Picking a candidate from films with (11-20) faces with a given surface energy

The question is which of 11 films with (11-20) faces has a surface energy of 1.203 J/m², within 0.030 J/m². The surface energy is calculated with PBEsol in VASP 6.6.1, one candidate at a time.

Previous calculations have already provided the mean nearest-neighbour distance of all candidates, as shown here:

```
candidate         crystal structure   film  mean nearest-neighbour distance (Å)
Al5As4P(11-20)                  R3m  8.0 Å                               2.4085
LiInO2(11-20)                  R-3m  6.4 Å                               1.9927
MgSiAs2(11-20)                 P3m1  6.0 Å                               2.4019
Ga2InCuO4(11-20)              P-6m2  4.5 Å                               1.8921
Al2BiAs(11-20)                 P3m1  4.2 Å                               2.4872
GeSnTeSe(11-20)                 R3m  6.3 Å                               2.6392
AlP(11-20)                NiAs type  5.4 Å                               2.3946
BaAgAs(11-20)              P6_3/mmc  6.8 Å                               2.7865
NiS(11-20)                      R3m  4.7 Å                               2.1865
Ga3SbP2(11-20)                 P3m1  4.0 Å                               2.3452
ZnSe(11-20)                wurtzite  6.0 Å                               2.3908
```

Earlier results for films with (11-20) faces show that those with a larger mean nearest-neighbour distance mostly have a lower surface energy. That is a useful guide when choosing the next candidate.

Starting with ZnSe(11-20), the result is 0.391 J/m².

To bring the value up, the next candidate needs a smaller mean nearest-neighbour distance. That is Ga2InCuO4(11-20), with 1.8921 Å, which gives 1.201 J/m².

So this crystal is the one, found after two runs.